We want to find the biaxial strain in the (100) plane at which Ni3Sn2Sb2 (C2/m) has a strain normal to the plane of 1.0 %, give or take 0.2 %. To find it, we run PBEsol in VASP. The set of possible runs is limited to -2, -1, +1 and +2 %.

The first run, at −2 %, gives 2.3 %.

The value so far is too high. We know that a crystal that is stretched in a plane usually gets thinner across it, so the next setting should lie on the side that corrects this. That points to −1 %, which gives 1.1 %.

That is within the tolerance, so the search ends here, after two runs.